### Finding a crystal with a given band gap among crystals of space group P312

Using PBE in Quantum ESPRESSO, I calculate the band gap of 10 crystals of space group P312 one at a time until one reaches 1.741 eV within 0.100 eV. The geometries come from a prior relaxation carried out with PBEsol.

The mean atomic mass of all candidates is known beforehand. It is given in the following table.

| candidate | mean atomic mass (u) |
|---|---|
| CaMoSnO6 | 39 |
| CaSnPbCl6 | 64 |
| ZnSnPbCl6 | 67 |
| Ti3O | 40 |
| Hf3O | 138 |
| CaHfMoO6 | 46 |
| CaTiMoO6 | 31 |
| Zr6CO | 72 |
| CdSnPbCl6 | 72 |
| Hf6CO | 137 |

For crystals of space group P312, earlier results link a higher mean atomic mass to a lower value of band gap in most cases. I pick candidates with this in mind. For Hf6CO, the first candidate, the band gap comes out as 0.000 eV. The result is below the target. Next is CdSnPbCl6, with a lower mean atomic mass of 72 u, which gives 1.761 eV. This is the crystal I was looking for, so the search ends here.